The mean nearest-neighbour distance is calculated with mBEEF in VASP for one candidate at a time, until one of 9 crystals that contain tantalum gives 1.9000 Å within 0.0300 Å.

The following table gives the mean atomic mass of each candidate, known in advance.

| candidate | structure | mean atomic mass (u) |
|---|---|---|
| Zr2TiTaN2 | Amm2 | 73.2 |
| TaC | zinc blende | 96.5 |
| Ta4CrRu3N4 | I4mm | 94.6 |
| Hf3TaN4 | P4/mmm | 96.6 |
| MgTaVO6 | Cm | 39.1 |
| Zr2TaSi2 | P4/mbm | 83.9 |
| Ta2C | R-3m | 124.6 |
| Ta3Ru | Cmcm | 161.0 |
| LiTaO3 | R3c | 47.2 |

Earlier results for crystals that contain tantalum show that those with a higher mean atomic mass mostly have a larger mean nearest-neighbour distance. This is used to guide the choice of candidates.

For Zr2TaSi2, the first candidate, the mean nearest-neighbour distance comes out as 2.5699 Å.

Too high. A lower mean atomic mass is chosen next, that of MgTaVO6 (39.1 u), which yields 1.8045 Å.

The linear estimate based on the last two results is a mean atomic mass of 44.7 u. LiTaO3, with 47.2 u, is the closest candidate left, and 1.9160 Å is obtained.

The search among the crystals ends here, since this one fulfils the condition.